Task: find the strain along [010] under uniaxial stress that gave Al4BiSbP2 (Pmm2) a mean nearest-neighbour distance of 2.488 Å, to within 0.001 Å. The calculations were done with PBEsol in VASP. The available settings were -2.4, -1.2, 0, +1.2 and +2.4 %, and no calculations were made between or beyond them.

A first run was made at 0 %. It gave 2.484 Å.

The result so far was too low. Since stretching a crystal usually moves its atoms apart, the next run used +2.4 %, which gave 2.491 Å.

The linear estimate from the last two runs was about +1.4 %. The closest setting available was +1.2 %, and it gave 2.488 Å.

The result was close enough to 2.488 Å, within the tolerance, and the search stopped here.